The minimum optical phonon frequency of Si3N4 (P6_3/m) is to be brought to 183.2 cm⁻¹, with a tolerance of 1.0 cm⁻¹, by varying the biaxial strain in the (0001) plane. All values are obtained from PBEsol calculations in VASP. The settings at which a calculation may be performed are restricted to -1.6, -0.8, 0, +0.8 and +1.6 %.

The search is begun at 0 %, where 174.3 cm⁻¹ is found. A value below the target is obtained, and a second point is needed to see the trend. At −1.6 %, the result is 161.8 cm⁻¹. From a linear estimate based on the last two results, the target should be reached near +1.14 %. The run is therefore made at +0.8 %, the closest setting available, and 179.3 cm⁻¹ is obtained. Drawing a straight line through the two most recent results places the target at about +1.33 %. The calculation is carried out at +1.6 %, the setting closest to this, giving 183.4 cm⁻¹. This is within the tolerance, and the search is ended.